Which biaxial strain in the (010) plane gives Ti2CoNiSi2 (Amm2) a volume per atom of 12.849 Å³, within 0.040 Å³? Runs with MACE-MPA-0 in MACE 0.3.16 settle it. Calculations can be done at -3, -1.5, 0, +1.5 and +3 % and at no other setting.

The search starts at 0 %, with a result of 13.053 Å³.

−1.5 % comes next, because stretching a crystal usually gives it more volume and the value so far is too high. It gives 12.863 Å³. This meets the target of 12.849 Å³ within the tolerance, and the search ends after two runs.